This section reports on a search among 8 crystals that contain oxygen for one with a minimum direct gap of 1.1 eV, with a tolerance of 0.2 eV. Each candidate is calculated in turn with HSE06 in the unnamed code. The geometries were not relaxed in the present calculations. They had been relaxed earlier with PBEsol.

The mean atomic mass of each candidate is already known and is listed in the following table.

```
candidate     structure  mean atomic mass (u)
MgCd5O6            P31m                    57
Ca2ZrSnO6          Pmm2                    39
Sr2ZrSnO6          Pmm2                    48
ZrSnPb2O6          Pmm2                    72
LaCu2BiSe2O2       P4mm                    83
Ba2ZrSnO6        P4/mmm                    58
ZnCd5O6            P31m                    60
BaSrZr2O6           R3m                    50
```

For crystals that contain oxygen, a higher mean atomic mass has mostly been accompanied by a smaller minimum direct gap in earlier results. This relation is used to direct the search.

The first candidate is BaSrZr2O6, whose minimum direct gap comes out as 4.9 eV. Because the result is too high, a candidate with a higher mean atomic mass followed, namely LaCu2BiSe2O2 with 83 u. The calculated value is 1.2 eV. This identifies the crystal sought, and no further candidates need to be examined.